Which of 10 crystals of space group P3m1 that contain sulfur has a volume per atom of 25.0 Å³, within 0.4 Å³? The volume per atom is calculated for one candidate at a time, with PBE in Quantum ESPRESSO.

The mean atomic mass is already available for each candidate. It is shown in the table.

| candidate | mean atomic mass (u) |
|---|---|
| Mg4MnS5 | 31.25 |
| ZnBeS2 | 34.63 |
| MgZn2Hg3S6 | 79.10 |
| Mg3HgSeS3 | 56.08 |
| Cd4Hg2Te5S | 126.74 |
| Na2Li2SeS3 | 29.38 |
| Zn6TeSe2S3 | 64.50 |
| ZnBeCdS3 | 47.16 |
| MgHg3Se2S2 | 106.02 |
| Hg6TeSe4S | 139.92 |

The search was guided by earlier results for crystals of space group P3m1 that contain sulfur. In these, the volume per atom is mostly larger where the mean atomic mass is higher.

1. First, Cd4Hg2Te5S is tried. It gives a volume per atom of 34.9 Å³.
2. This exceeds the target. Mg3HgSeS3 is chosen next, since its mean atomic mass of 56.08 u is lower. The result is 24.9 Å³.

With 24.9 Å³, Mg3HgSeS3 meets the target. The search ends here.